Which of 12 crystals that contain platinum has a maximum zone-centre phonon frequency without LO shift of 359 cm⁻¹, within 10 cm⁻¹? I calculate the maximum zone-centre phonon frequency without LO shift candidate by candidate with SevenNet-0 in SevenNet.

The table lists the known mean atomic mass of each candidate.

| candidate | structure | mean atomic mass (u) |
|---|---|---|
| CoNi2PtSi8 | Cm | 50 |
| Cu2AgPt | P2/m | 108 |
| MnNi6Pt | Fm-3m | 75 |
| FeNi6Pt | P4/mmm | 75 |
| Fe2Co3Pt3 | P-4m2 | 109 |
| Pt3Si7 | Im-3m | 78 |
| La2PdPtBi2 | R3m | 166 |
| Al2PtIr | P4/mmm | 110 |
| Fe2Co3Cu2Pt7 | P4mm | 127 |
| AlCuPt | P3m1 | 95 |
| PdPtTe2 | P-3m1 | 139 |
| PtW3Si5 | Imm2 | 99 |

Guide for the search: among crystals that contain platinum, earlier results show that a higher mean atomic mass mostly comes with a lower maximum zone-centre phonon frequency without LO shift. My first calculation is for MnNi6Pt. It gives 276 cm⁻¹. The last value is too low. I continue with CoNi2PtSi8, whose mean atomic mass of 50 u is lower, and get 357 cm⁻¹. That matches the target of 359 cm⁻¹ within the tolerance, and I stop after two runs.